## A target lattice parameter b for Ta2O5 (Pmmn): search over the share of Ta replaced by Al

For Ta2O5 (Pmmn), a lattice parameter b of 12.83 Å is wanted, within 0.02 Å. The share of Ta replaced by Al that gives it is found from r2SCAN+rVV10 calculations in the unnamed code. No settings other than 0, 6.25, 12.5 and 25 % can be used for the runs.

At 0 %, a first value of 12.99 Å is obtained. Too high a value was returned by the first run. That run had been made at an extreme setting. For this reason the remaining candidates all lie on one side, and 6.25 % is taken next. The result is 12.91 Å. By a linear estimate, about 12.5 % is needed. This is rounded to 12.5 %. There, 12.82 Å is obtained. This lies within the tolerance of the target. The search is finished after three runs.